The question was at which biaxial strain in the (010) plane the density of Ti3NbSi2C2 (Pmm2) reaches 4.838 g/cm³, within 0.005 g/cm³. We answered it with PET-OMAD-S calculations in UPET 0.3.1. The possible settings were -0.5, 0, +0.5 and +1 %, and runs were restricted to these.

We started at 0 %, which gave 4.879 g/cm³. Because stretching a crystal usually lowers its density and the last result was too high, the next setting followed directly: +0.5 %. Its run gave 4.839 g/cm³. The value was within the tolerance, so we stopped after two runs.